Goal: find the biaxial strain in the (0001) plane that gives HfSeS (P3m1) a maximum zone-centre phonon frequency without LO shift of 295 cm⁻¹, to within 1 cm⁻¹. Method: PBE+D3(BJ) in GPAW 26.7.0. The available settings are 0, +0.5, +1 and +1.5 %. No other values can be run.

Starting at +0.5 % gives 302 cm⁻¹. The value is too high. We do not yet know the direction, so we try 0 %. This gives 305 cm⁻¹. From the last two runs, a linear estimate gives about +1.67 %. The closest setting we can use is +1.5 %. This gives 295 cm⁻¹. This meets the target of 295 cm⁻¹. The search took three runs.